Finding the biaxial strain in the (0001) plane that gives WS2 (P6_3/mmc) a chosen minimum direct gap

The question is which biaxial strain in the (0001) plane brings the minimum direct gap of WS2 (P6_3/mmc) to 2.11 eV, within 0.03 eV. Runs with PBEsol in GPAW are used to find it. Before these calculations, all structures were relaxed with PBE+D3(BJ). The available runs cover the settings -2, -1, 0, +1 and +2 %. No other setting can be run.

The first run, at 0 %, gives 1.82 eV. The first value falls below the target. A second run at −1 % is needed to find the direction, and it gives 1.96 eV.

A straight line through the last two runs reaches the target at about −2.1 %. The nearest available setting is −2 %, which gives 2.12 eV. This value is within the tolerance. The search ends after three runs.